The candidates are 10 crystals of four elements. The goal is a band gap on the k-point mesh of 1.36 eV, within 0.05 eV. We calculate the band gap on the k-point mesh of one candidate after another, with PBE+U in VASP. Zero stands for any gap under 0.1 eV.

The mean atomic mass of each candidate is already known:

```
candidate    structure  mean atomic mass (u)
Eu2Au12As6P        P-3                 149.9
BaMn3Fe4O12       C2/m                  35.9
Sr6Cr5PtO18       P3m1                  42.3
ZnCr3NiO8       Cmc2_1                  31.4
Sr3NiRhO6         R-3c                  47.3
Na3Li2CrO4      Pmn2_1                  19.9
BaSr2V6O15          C2                  35.8
Li2CrSiO5       Pmn2_1                  19.3
K2MnFeF6        P2_1/m                  30.3
EuMn2SiC          Cmcm                  60.4
```

Earlier results for crystals of four elements show that a higher mean atomic mass mostly goes with a smaller band gap on the k-point mesh. We use this to choose. The first candidate is ZnCr3NiO8. Its band gap on the k-point mesh comes out as 0.63 eV. The result is below the target. We pick a crystal with a lower mean atomic mass. This is Na3Li2CrO4, at 19.9 u. It gives 1.34 eV. So this is the crystal we wanted. It meets 1.36 eV.